At which pressure does the mean nearest-neighbour distance of YGa2N3 (Cm) come to 1.9603 Å, within 0.0010 Å? We answer this with PET-OMAD-S calculations in UPET. Runs are available at 0, 2.5, 5 and 7.5 GPa and at no other setting.

We start at 0 GPa and obtain 1.9895 Å.
With the value too high, the study turns to the side that the physics favours, because pressure usually brings the atoms closer together. It runs 5 GPa and obtains 1.9694 Å.
The linear estimate from the last two runs points to about 7.3 GPa, so we run at 7.5 GPa, the closest available setting. It yields 1.9603 Å.
With this the search reaches 1.9603 Å within the tolerance and stops.